For Zr3TiO8 (Amm2), the lattice parameter c depends on pressure. The aim is a value of 10.436 Å, within 0.020 Å. The calculations are done with SevenNet-0 in SevenNet. The settings at which a calculation may be performed are restricted to 0, 4, 8 and 12 GPa.

The search begins at 0 GPa. There the value is 10.613 Å.
So far the result was too high. It is known that pressure usually shortens the lattice parameters. That pointed to 4 GPa as the next setting. The run gave 10.429 Å.
The value is close enough to the target. No further runs are needed.
Between the runs, the value 10.436 Å is reached at roughly 3.85 GPa. This comes from interpolation.